### Locating the biaxial strain in the (001) plane at which Cu3Pd (Cu3Au type) attains a given density

A series of PBEsol calculations in the unnamed code was undertaken to establish the biaxial strain in the (001) plane at which the density of Cu3Pd (Cu3Au type) lies within 0.01 g/cm³ of 10.03 g/cm³. It should be noted that results can be obtained only at -0.8, 0, +0.8 and +1.6 %.

The initial run was made at 0 % and produced 10.11 g/cm³. The value obtained so far is too high. Since stretching a crystal usually lowers its density, the next run was made at +0.8 %, which gives 10.06 g/cm³. A straight line through the last two runs reaches the target at about +1.28 %. The nearest available setting is +1.6 %, which gave 10.03 g/cm³. The search is therefore complete, having required three runs in total.